This section identifies which of 12 crystals that contain oxygen has a maximum zone-centre phonon frequency without LO shift of 742.34 cm⁻¹, within 20.00 cm⁻¹. We calculated candidates one by one with LDA in the unnamed plane-wave code. The table below lists the mean nearest-neighbour distance of each candidate from earlier calculations.

```
candidate   structure  mean nearest-neighbour distance (Å)
V4FeCuO12         P-1                                1.720
ZnSnO2           P4mm                                2.028
NaTaNbCuO6         R3                                1.965
SrCaPb2O6       I-42m                                2.203
ScAlO3       P6_3/mmc                                1.894
SrCaSn2O6      P4/mmm                                2.160
KNaTaNbO6          R3                                2.058
Si2N2O         Cmc2_1                                1.657
Sr2HfSnO6        I4/m                                2.143
BaSrTi2O6        Amm2                                2.060
CaZr2PbO6      P4/mmm                                2.200
SiO2           P3_121                                1.608
```

Among crystals that contain oxygen, a larger mean nearest-neighbour distance mostly goes with a lower maximum zone-centre phonon frequency without LO shift, according to earlier results. This trend guided the search. Si2N2O was calculated first. It gives 1076.88 cm⁻¹. The value is too high. The next candidate, BaSrTi2O6, has a larger mean nearest-neighbour distance of 2.060 Å and gives 743.00 cm⁻¹. Its value matches 742.34 cm⁻¹ within the tolerance, so this crystal is the one we looked for.